### Search among crystals of three elements for a given density

A density of 6.323 g/cm³, within 0.200 g/cm³, is the target for a search among 15 crystals of three elements. The calculations use r2SCAN+rVV10 in VASP 6.6.1, one candidate after another. The mean atomic mass of the candidates, known in advance, is listed below.

```
candidate                   mean atomic mass (u)
ScRhGe (P-62m)                             73.50
Si4Ge11Sn (Pm)                             64.37
FeBiTe3 (cubic perovskite)                129.53
YAlPd (P-62m)                              74.10
HgAs2O6 (P-31m)                            49.60
SiGe5C2 (P3m1)                             51.91
ScAlO3 (cubic perovskite)                  23.99
GaInSe2 (R3m)                              85.62
BeSnAs2 (I-42d)                            69.39
Ge3SnO8 (Cmmm)                             38.72
Al2SbAs (R3m)                              62.66
ZnSn3O4 (P4mm)                             60.69
TiPt3Si4 (Pm)                              93.18
PtMoTe4 (C2/m)                            133.57
SrMgSe2 (P4/mmm)                           67.47
```

For crystals of three elements, earlier results link a higher mean atomic mass to a higher density in most cases. The choice of the next candidate follows this trend.

First comes ZnSn3O4. Its density is 5.920 g/cm³.

The value is too low. With a higher mean atomic mass of 67.47 u, SrMgSe2 is next and gives 4.293 g/cm³.

This goes against the rule of thumb: the value for SrMgSe2 lies further from the target. Other factors besides the mean atomic mass play a part. To raise the result, a crystal with a higher mean atomic mass is taken: TiPt3Si4 (93.18 u). Its result is 10.174 g/cm³.

By a linear estimate, the target lies at a mean atomic mass of about 76.34 u. The next candidate is YAlPd, nearest at 74.10 u, with a result of 6.232 g/cm³.

This is the crystal that was looked for, and the search stops here.